# The minimum direct gap of crystals that contain silicon compared with a target value

Among 15 crystals that contain silicon, a crystal with a minimum direct gap of 5.72 eV, within 0.20 eV, is sought. Calculations with optB86b-vdW in VASP are carried out for one candidate after another. The geometries were taken from an earlier relaxation with r2SCAN.

Below, the mean atomic mass, already known for every candidate, is listed.

```
candidate	mean atomic mass (u)
Si3Ge5 (R3m)	55.93
Ge2SiN4 (P2_1/m)	32.77
SiO2 (P6_222)	20.03
Si3Ge3N8 (Imm2)	29.59
Si4Ge5Sn (I-4)	59.42
Ti2Pt2SiGe (R3m)	97.77
Si5GeC6 (P3m1)	23.76
SiO2 (P3_221)	20.03
Si7SnC8 (Pm)	25.71
HfSi2GeO8 (Pmmm)	36.27
Si3GeO8 (P1)	23.74
SiSn3O8 (P2/m)	42.68
Si5SnC6 (Cm)	27.60
Si2GeSnO8 (Pmmm)	31.29
Si7Ge (R3m)	33.65
```

A trend known from earlier results for crystals that contain silicon was used: a higher mean atomic mass mostly goes with a smaller minimum direct gap.

For the first candidate, Si3GeO8, a value of 5.01 eV is found.

Since the value is too low, a candidate with a lower mean atomic mass is chosen. SiO2 (P6_222) (20.03 u) gives 5.83 eV.

The target of 5.72 eV is matched within the tolerance by this crystal, and the search was closed after two runs.